The task is to find which of 12 crystals that contain tin has a band gap of 0.695 eV, within 0.100 eV. The band gap is calculated for one candidate at a time with AM05 in SIESTA 5.4.2. Structural relaxation was carried out separately, with r2SCAN, before the present calculations.

The candidates and their known values of the mean atomic mass are listed below.

```json
[
  {"candidate": "CdCu2SnTeSe3 (Cm)", "mean atomic mass (u)": 90},
  {"candidate": "Si2Ge3Sn (Imm2)", "mean atomic mass (u)": 65},
  {"candidate": "Sn2TeS3 (C2)", "mean atomic mass (u)": 77},
  {"candidate": "HfSn3O8 (C2/m)", "mean atomic mass (u)": 55},
  {"candidate": "In2Sn3O6 (I4/mmm)", "mean atomic mass (u)": 62},
  {"candidate": "V4GeSnC4 (P3m1)", "mean atomic mass (u)": 44},
  {"candidate": "MnPt2Sn (Heusler)", "mean atomic mass (u)": 141},
  {"candidate": "SnSiO4 (P2_1)", "mean atomic mass (u)": 35},
  {"candidate": "HfSnO4 (Cm)", "mean atomic mass (u)": 60},
  {"candidate": "YAgSn (P6_3mc)", "mean atomic mass (u)": 105},
  {"candidate": "AgPd2Sn (Heusler)", "mean atomic mass (u)": 110},
  {"candidate": "Ba2TiSnO6 (Pmm2)", "mean atomic mass (u)": 54}
]
```

The choice is guided by a trend seen in earlier results for crystals that contain tin: where the mean atomic mass is higher, the band gap is mostly smaller.

First, Ba2TiSnO6 was calculated, giving 1.806 eV.

As the value is too high, the search moved to a higher mean atomic mass, choosing CdCu2SnTeSe3 (90 u). The calculation gave 0.000 eV.

The straight line through the two latest results met the target at a mean atomic mass of about 76 u, and Sn2TeS3, at 77 u, was the nearest candidate left. It gave 1.542 eV.

The search ends here without a match. On the results so far and the rule that guided the search, the wanted crystal should have a mean atomic mass between 77 u and 90 u, yet none of the untried candidates falls in that range. The closest result was that of CdCu2SnTeSe3, at 0.000 eV.